Find, with Tersoff in LAMMPS 22 Jul 2025, the strain along [11-20] under uniaxial stress that gives SiGe2 (P3m1) a mean nearest-neighbour distance of 2.4077 Å within 0.0002 Å. The calculations can be run at -1.5, -0.75, 0, +0.75 and +1.5 % and at no other setting.

At 0 %: 2.4065 Å.

So far the value is too low, and stretching a crystal usually moves its atoms apart. This points to +1.5 %, giving 2.4078 Å.

This lies within the tolerance. Done after two runs.

Between the runs, an interpolation puts exactly 2.4077 Å at about +1.385 %.